## Crystals of space group I4mm: looking for a suitable effective hole mass

To find a crystal with an effective hole mass of 0.279 mₑ (within 0.040 mₑ) among 12 crystals of space group I4mm, I ran r2SCAN calculations in VASP, one candidate after another. For the geometries, I used structures that had been relaxed with PBEsol beforehand.

The candidates' band gaps, from calculations done earlier, are set out in this table:

\begin{tabular}{lr}
\hline
candidate & band gap (eV) \\
\hline
Ca4SbPO & 1.487 \\
LuScInN3 & 0.823 \\
RbKMnF4 & 2.357 \\
Sr3HfSnO7 & 3.809 \\
YScInN3 & 1.056 \\
KNaMnF4 & 1.813 \\
Cs2Au2I5Cl & 0.449 \\
KMnTlF4 & 1.706 \\
Sr3ZrHfO7 & 3.879 \\
LaScInN3 & 0.461 \\
Na4Ag4Te2SeS & 0.663 \\
CsKMnF4 & 2.659 \\
\hline
\end{tabular}

I chose candidates with one trend in mind: in earlier results for crystals of space group I4mm, those with a larger band gap tend to have a larger effective hole mass.

First up was KMnTlF4, at 1.237 mₑ. Being above the target, this pointed towards a smaller band gap, so I took Cs2Au2I5Cl next, with a band gap of 0.449 eV, and got 0.155 mₑ. Going by a straight line through the last two results, the target should lie at a band gap near 0.593 eV. I chose Na4Ag4Te2SeS (0.663 eV), the closest of those not yet tried, and got 0.286 mₑ. This crystal fits the target, so no further candidates needed checking.